Which of 14 crystals that contain sulfur has a formation energy of -0.57 eV/atom, within 0.03 eV/atom? We calculate the formation energy with LDA in CP2K 2026.2, one candidate at a time. The mean atomic mass of each candidate is already known and is listed below.

```
candidate    structure  mean atomic mass (u)
Zn3CdSeS3         P3m1                    60
Ge6Te3Se2S        C2/m                    84
Ge6Te2Se3S        C2/m                    80
Pb5SeS4         I4/mmm                   124
Ga4SeS3             Cm                    57
AlGa3TeSeS2         P1                    63
Zn2Hg2TeS3        P3m1                    94
AlInS3             R32                    48
Sb2S3             C2/m                    68
Mg5Te2Se2S        Imm2                    57
Ca2Si2Te3S3       C2/m                    62
ZnIn3Se3S        Pm-3m                    85
Zn3Cd2S5           R3m                    58
Co2NiS4         spinel                    44
```

Among crystals that contain sulfur, a higher mean atomic mass has mostly gone with a higher formation energy in earlier results. This guides which candidate to try next.

1. Zn3Cd2S5 is the first candidate. Its result is -0.80 eV/atom.
2. The value is too low. Ge6Te2Se3S, whose mean atomic mass is higher at 80 u, comes next and gives -0.15 eV/atom.
3. A linear estimate from the last two results places the target near a mean atomic mass of 66 u. The nearest remaining candidate is Sb2S3 (68 u), which yields -0.29 eV/atom.
4. The result is too high. Going to a lower mean atomic mass leads us to Zn3CdSeS3 (mean atomic mass 60 u), with a result of -0.78 eV/atom.
5. From a straight line through the two most recent results, the target corresponds to a mean atomic mass of about 63 u. The closest remaining crystal is AlGa3TeSeS2 (63 u), with a result of -0.55 eV/atom.

This crystal meets the target within the tolerance, and no further candidates need to be checked.